## Selecting from point defects in crystals that contain selenium by change in volume per atom

Task: among 11 point defects in crystals that contain selenium, identify one whose change in volume per atom is 2.0 % to within 0.2 %. The change in volume per atom is obtained with PBE+D3(BJ) calculations in GPAW, one crystal at a time. Earlier calculations give the distance to the site's neighbours of each candidate, listed below.

```
candidate,crystal structure,defect,mean distance to neighbours (Å)
ScNbSe2S2,P3m1,"I-doped, cell of 24 atoms",2.8584
TaMoSe2S2,P3m1,"12.5% Cl, −1.5% biaxial strain in the (0001) plane",2.4696
Mo4Se7S,P3m1,8.33% Nb,2.5563
GaIn3Se4,Pm,8.33% Sn,2.7100
HfSnSe2S2,P3m1,"Bi-doped, cell of 24 atoms",2.7625
HfSe2,CdI2 type,"Sn-doped, cell of 27 atoms",2.7264
Pt2TeSe2S,Pm,12.5% Bi,2.7323
Ga3InSe2S2,P3m1,"Sn-doped, cell of 32 atoms",2.6182
Mo2Se3S,P-6m2,"Bi-doped, cell of 36 atoms",2.7660
VMoSe2S2,P3m1,"P-doped, cell of 24 atoms",2.4079
Nb4TeSe7,P3m1,"Ta-doped, cell of 36 atoms",2.5948
```

Among point defects in crystals that contain selenium, a larger distance to the site's neighbours has mostly gone with a larger change in volume per atom in earlier results, and we use this to choose.

The calculation for I-doped ScNbSe2S2, taken first, gives 3.8 %.

The result is too high, so a crystal with a smaller distance to the site's neighbours comes next: Sn-doped HfSe2, with a distance to the site's neighbours of 2.7264 Å. It gives 0.8 %.

The linear estimate for the distance to the site's neighbours is about 2.7792 Å. The nearest candidate left is Bi-doped Mo2Se3S (2.7660 Å), giving 3.3 %.

A straight line through the last two results puts the target at a distance to the site's neighbours of about 2.7454 Å. Of those left, Pt2TeSe2S with 12.5% Bi is nearest (2.7323 Å) and gives 1.9 %.

The result agrees with the target of 2.0 % within the tolerance, so this is the crystal sought.